### Which of the crystals of space group P4/mmm that contain silver has the desired elastic constant C12?

The task is to find, among 11 crystals of space group P4/mmm that contain silver, a crystal with an elastic constant C12 of 95.4 GPa, give or take 3.0 GPa. Calculations with PBE, carried out in VASP 6.6.1, are made for one candidate after another. The table below lists, for each candidate, the volume per atom obtained in earlier calculations.

```
candidate  volume per atom (Å³)
CsAgF2                    22.53
LiAgCl2                   20.42
Ag2ClF                    18.89
AgPt                      16.54
NaAgO                     16.28
AgAuO                     16.50
AgHgO                     18.84
Zn2CuAg                   14.61
NaAgCl2                   22.40
AgAu                      17.83
FeAg                      15.04
```

Among crystals of space group P4/mmm that contain silver, a larger volume per atom has mostly gone together with a lower elastic constant C12 in earlier results, and the search uses this to decide which candidate to try.

We start with FeAg, for which the calculation gives 58.2 GPa. Because the last value is too low, the next candidate should have a smaller volume per atom. Zn2CuAg, at 14.61 Å³, is chosen and yields 95.0 GPa. Because this result meets the target of 95.4 GPa within the tolerance, this crystal is the one the search was after.